# Search for a given effective electron mass among crystals of four elements

The question addressed here is which of 12 crystals of four elements has an effective electron mass of 0.549 mₑ, within 0.020 mₑ. The effective electron mass is calculated for one candidate at a time with LDA in SIESTA 5.4.2. Structural relaxation preceded these calculations and was performed with PBEsol.

Earlier calculations provide the minimum direct gap of each candidate, as listed in the following table.

| candidate | structure | minimum direct gap (eV) |
|---|---|---|
| Li3Al2GaO6 | C2/m | 5.31 |
| CsNbWO6 | Imma | 2.91 |
| Ba2ZrTiO6 | Pmm2 | 2.67 |
| TaPb2AsO6 | Amm2 | 1.45 |
| Zn2Al3GaO8 | Cm | 2.48 |
| Mg6Zn2Te7Se | Imm2 | 0.42 |
| ScTaGe2O6 | Pmm2 | 2.91 |
| ZnSnBi2O6 | R3 | 3.20 |
| HfZn2SnO6 | R3 | 2.76 |
| YScGaN3 | Imm2 | 1.50 |
| AlGaIn2O6 | R3 | 2.13 |
| Zr2HfSnS8 | I-4 | 0.96 |

Earlier results for crystals of four elements show that those with a larger minimum direct gap mostly have a larger effective electron mass, and this tendency guides the choice of candidates. The first candidate is ZnSnBi2O6, and its effective electron mass comes out at 1.054 mₑ. The value lies above the target. The next candidate is therefore Mg6Zn2Te7Se, with a smaller minimum direct gap of 0.42 eV, and its calculation yields 0.256 mₑ. The last two results, taken along a straight line, suggest a minimum direct gap near 1.44 eV. Among those not yet calculated, TaPb2AsO6 comes closest at 1.45 eV. Its result is 0.419 mₑ. Joining the last two results by a straight line indicates a minimum direct gap of roughly 2.27 eV for the target. The nearest remaining candidate is AlGaIn2O6 (2.13 eV), which gives 0.231 mₑ. Against the expectation from the rule of thumb, AlGaIn2O6 gives a value further from the target. The minimum direct gap is therefore not the sole factor, and the search proceeds. As the result is too low, ScTaGe2O6 is chosen next, its minimum direct gap of 2.91 eV being larger. It produces 0.554 mₑ. This crystal is therefore the one sought, and the search concludes.